## Picking one of the crystals of four elements to match a formation energy

Question: which of 12 crystals of four elements has a formation energy of −3.339 eV/atom, within 0.070 eV/atom? Formation energy was calculated one candidate at a time with r2SCAN in the unnamed code.

For reference, here is the mean nearest-neighbour distance of every candidate, taken from earlier calculations:

\begin{tabular}{lrr}
\hline
candidate & structure & mean nearest-neighbour distance (Å) \\
\hline
Zn2Cd2HgS5 & R3m & 2.43 \\
ZrHf2CN2 & P-3m1 & 2.29 \\
Sr2ZnAsP & Cmc2\_1 & 2.73 \\
LaCuAuGe2 & I-4m2 & 2.68 \\
SrNiCuAs2 & I-4m2 & 2.57 \\
PdPtSiGe & Pmc2\_1 & 2.46 \\
Sc2TaNbO8 & C2 & 1.93 \\
Ti12TlCd2Sn & P-6m2 & 2.91 \\
RbKW2O6 & Fm-3m & 2.14 \\
AlCuSeS & I2\_12\_12\_1 & 2.31 \\
Mg3Zn2CdTe6 & P31m & 2.71 \\
Al4CoAs4Se & R3m & 2.43 \\
\hline
\end{tabular}

Previous results for crystals of four elements say that a larger mean nearest-neighbour distance mostly means a higher formation energy, at least within this group. The search relies on that. The first run, for LaCuAuGe2, gives −0.619 eV/atom. Too high, so next a crystal with a smaller mean nearest-neighbour distance: RbKW2O6 (2.14 Å), which gives −2.273 eV/atom. That is above target. Next is Sc2TaNbO8, with a smaller mean nearest-neighbour distance of 1.93 Å. Result: −3.386 eV/atom. That is close enough to −3.339 eV/atom to be within the tolerance, so this crystal is the one sought.